This search targets a band gap of 0.268 eV (within 0.007 eV) for Ag2HgSiTeSe3 (Cm) by varying the biaxial strain in the (010) plane. All runs use r2SCAN in VASP 6.6.1. The settings available to me were -1.5, -0.75, 0, +0.75 and +1.5 %, and I have no results in between.

A first calculation at 0 % results in 0.235 eV. The value lies below the target. With only one point I cannot tell the direction, so I try -1.5 % next and obtain 0.293 eV. Drawing a straight line through the two most recent results, I place the target at about -0.85 %. The calculation at -0.75 %, the closest setting available, yields 0.268 eV. This matches the target of 0.268 eV within the tolerance, so I stopped the search after three runs.